The task is to find, among 10 crystals of space group R-3m, one whose effective electron mass is 0.24 mₑ to within 0.02 mₑ. Each candidate is calculated separately with PBEsol in VASP. For each candidate the band gap is already known from earlier calculations:

| candidate | band gap (eV) |
|---|---|
| Rb2KAu3Sb2 | 1.1 |
| Zr5HfN8 | 0.5 |
| Li7AgO4 | 2.3 |
| Sr2PBr | 1.4 |
| NaYF4 | 6.8 |
| Al6InN7 | 3.0 |
| Ba2SO | 1.9 |
| Mg2Sc3GaO8 | 3.7 |
| Y2ScGaN4 | 0.5 |
| RbLaO2 | 3.3 |

Earlier results for crystals of space group R-3m show that those with a larger band gap mostly have a larger effective electron mass. This guides the choice.

We begin with Rb2KAu3Sb2. Its effective electron mass comes out as 0.29 mₑ. The result is above the target. We therefore turn to a crystal with a smaller band gap, namely Zr5HfN8 (0.5 eV), and obtain 0.24 mₑ. No further crystals need to be checked, since this one is within the tolerance of the target.